We search 14 crystals of space group P4/mmm for one with a density of 6.66 g/cm³, allowing 0.40 g/cm³ either way. Each candidate is calculated on its own, with MACE-MPA-0 in MACE. Before we start, the table shows the known mean atomic mass of every candidate.

| candidate | mean atomic mass (u) |
|---|---|
| Ba2LaAu3O6 | 91.71 |
| Ti5Ru3 | 67.82 |
| Nb5Mo3 | 94.05 |
| TaNb | 136.93 |
| Sc2ZnGeO6 | 32.39 |
| Pt3Rh | 172.04 |
| Ca2ZrPbO6 | 47.46 |
| MnCoPd6 | 94.05 |
| ScSn2BiO6 | 58.73 |
| CuIr | 127.88 |
| Ba4HfSnPb2O12 | 72.65 |
| NaBiS2 | 74.02 |
| TiVCo4Sn2 | 71.50 |
| Cu3Pd | 74.26 |

Earlier results tell us something useful about crystals of space group P4/mmm: when the mean atomic mass is higher, the density is mostly higher as well. This guides which candidate we pick.

The first candidate is Nb5Mo3, which gives 9.10 g/cm³. The value is above the target. We move to a lower mean atomic mass and pick Ba4HfSnPb2O12, with 72.65 u, which gives 7.74 g/cm³. With a straight line through the last two results, the target should be at a mean atomic mass of about 55.66 u. Nearest to that among the rest is ScSn2BiO6, at 58.73 u, which gives 6.63 g/cm³. That is the crystal we wanted. The search ends here.